### Finding the share of Ag replaced by Au that sets the volume per atom of Na2Ag2TeSe (P4mm)

For Na2Ag2TeSe (P4mm), the share of Ag replaced by Au is changed until the volume per atom is 22.93 Å³, within 0.01 Å³. All runs are done with PBEsol in VASP 6.6.1. Only the values 0, 25, 50, 75 and 100 % can be sampled in the calculations.

The first run, at 100 %, gives 22.76 Å³. Run one used the outermost setting, and the value came out too low. The remaining settings are all on one side. The search moved to 75 %. This run gave 22.81 Å³. The last two runs, joined by a straight line, point to about 15 %. At 25 %, the nearest available setting, the result is 22.93 Å³. This value is close enough to the target. The search is complete after three runs.

The table below lists all runs in the order in which they were made.

```
share replaced (%)  volume per atom (Å³)
100                                22.76
75                                 22.81
25                                 22.93
```